# Finding the biaxial strain in the (110) plane that gives Ba2TiNbO6 (P4/mmm) the wanted in-plane stress

The goal is an in-plane stress of -3.79 GPa for Ba2TiNbO6 (P4/mmm), within 0.70 GPa. We change the biaxial strain in the (110) plane and calculate the in-plane stress with PET-OMAD-S, using UPET 0.3.1. The available settings are -2, -1, +1 and +2 %. No other values can be used.

The search starts at -2 %, with a result of -7.38 GPa.

So far the result is too low. We use a known fact here: more stretching needs more tensile stress. This points to -1 %, which gives -3.53 GPa.

This is close enough to -3.79 GPa. We stop after two runs.